Target: an electron mean free path at 300 K of 7.89 nm, give or take 0.50 nm. Candidates: 11 crystals that contain carbon. Method: r2SCAN in the unnamed plane-wave code, one crystal per run. Known Drude plasma energies of the candidates, from earlier calculations:

| candidate | structure | Drude plasma energy (eV) |
|---|---|---|
| Hf2InC | R3m | 4.0 |
| Ta2WCN2 | Pm | 3.3 |
| TaNb2CN2 | P-6m2 | 4.0 |
| Ta2C | CdI2 type | 3.8 |
| VMoC | P3m1 | 5.2 |
| TaSiC2 | R-3m | 5.9 |
| HfTiC2 | R-3m | 3.7 |
| HfTi2C3 | P-3m1 | 3.8 |
| ZrMoC2 | P-6m2 | 3.1 |
| HfTaCN | P3m1 | 3.6 |
| Ti2CN | P-6m2 | 4.3 |

Among crystals that contain carbon, a higher Drude plasma energy has mostly gone with a shorter electron mean free path at 300 K in earlier results, so the search uses that. The first crystal calculated is TaSiC2. Result: 5.89 nm. The result is below the target, so we move to a lower Drude plasma energy. VMoC has 5.2 eV and gives 7.83 nm. This crystal meets the condition, and the search ends here.